The goal is a minimum direct gap of 2.765 eV for AlInO3 (R32), within 0.008 eV, by adjusting the strain along [1-100] under uniaxial stress. The runs below were done with PBEsol in ABINIT. Runs can be set up at 0, +0.75, +1.5 and +2.25 %, but not at any setting other than these.

I started at +0.75 %, which gives 2.722 eV.

Too low so far. To see which way the value moves, a second run at 0 % is needed, and it gives 2.769 eV.

This result is close enough to 2.765 eV, and the search ends after two runs.